At which strain along [100] under uniaxial stress does Ti2AlCu (P2_1/m) have a volume per atom of 15.06 Å³? A deviation of up to 0.01 Å³ is accepted. The search uses PBEsol calculations run in GPAW 26.7.0. Runs are possible only at the following settings: -2.4, -1.2, 0, +1.2 and +2.4 %.

The first setting is 0 %. It yields 14.92 Å³. The current value is too low. It is known that stretching a crystal usually gives it more volume. The next setting is chosen on that basis. The run uses +1.2 %. It gives 14.99 Å³.

By a straight line through the last two points, the target lies near +2.4 %. +2.4 % is the nearest setting available. It yields 15.06 Å³. This value is within the tolerance around the target of 15.06 Å³. The search is complete after three runs.